Target: a band gap of 0.428 eV for Bi4Te3Se2S (Pm), within 0.006 eV, reached by adjusting the strain along [001] under uniaxial stress. Each run is a PBE+D3(BJ) calculation in VASP. Runs can be performed at the following settings only: -3, -2, -1 and 0 %.

A first run at -1 % gives 0.502 eV. This is too high. With one run, the direction is not yet known, so a second run is made at -2 %, giving 0.464 eV. A straight line through the last two runs reaches the target at about -2.9 %. The nearest available setting, -3 %, gives 0.427 eV. This is close enough to the target. The search was completed in three runs.